For MnCuO2 (P-1), the biaxial strain in the (001) plane is sought that brings the density to 5.22 g/cm³, within 0.01 g/cm³, using SevenNet-0 calculations in SevenNet 0.13.0. Only the settings -2, -1, 0, +1 and +2 % can be computed.

A first calculation at -2 % returns 5.29 g/cm³.

So far the result is too high. Because stretching a crystal usually lowers its density, the search moves to 0 %. The result there is 5.14 g/cm³.

By a linear estimate the target lies at about -1.1 %. The run at -1 %, the nearest setting, gives 5.22 g/cm³.

The value falls within the tolerance, and no further runs are needed.

For reference, the full set of runs follows in chronological order.

| strain (%) | density (g/cm³) |
|---|---|
| -2 | 5.29 |
| 0 | 5.14 |
| -1 | 5.22 |